# Finding the share of P replaced by As that gives P3N5 (Imm2) a chosen band gap

The question here is which share of P replaced by As brings the band gap of P3N5 (Imm2) to 1.042 eV, with a tolerance of 0.090 eV. The runs were done with optB88-vdW in CP2K. All calculations start from structures relaxed with PBEsol. We can run the calculations at 0, 33.3, 66.7 and 100 %, and at no other settings.

The first run, at 33.3 %, gives 2.572 eV. This is too high, and one run does not tell us which way to go. A second run at 100 % gives 1.028 eV. This result is close enough to 1.042 eV, so we stop here.